Using LDA in VASP 6.6.1, we calculate the formation energy of 10 crystals of space group I4/mmm one by one until a value of −1.1354 eV/atom, within 0.0100 eV/atom, is found.

For each candidate, the mean nearest-neighbour distance from earlier calculations is given below.

| candidate | mean nearest-neighbour distance (Å) |
|---|---|
| Al4CuMo | 2.56 |
| NaZn2In2 | 2.79 |
| YIr2Si2 | 2.52 |
| NiAgSn | 2.63 |
| RbZn2Al2 | 2.77 |
| NaZn2Ga2 | 2.60 |
| NaZn2Al2 | 2.67 |
| Ru8W | 2.64 |
| LiPt8 | 2.67 |
| Al3W2 | 2.62 |

For crystals of space group I4/mmm, earlier results indicate that the formation energy is mostly higher where the mean nearest-neighbour distance is larger. This trend guides the search.

1. As the first candidate, Ru8W has a formation energy of 0.0968 eV/atom.
2. Since the result exceeds the target, the next candidate has a smaller mean nearest-neighbour distance. This is Al4CuMo (2.56 Å), which gives −0.2064 eV/atom.
3. This is above the target, so a crystal with a smaller mean nearest-neighbour distance is next: YIr2Si2, with 2.52 Å. It gives −1.1340 eV/atom.

YIr2Si2 meets the target with −1.1340 eV/atom, after three runs.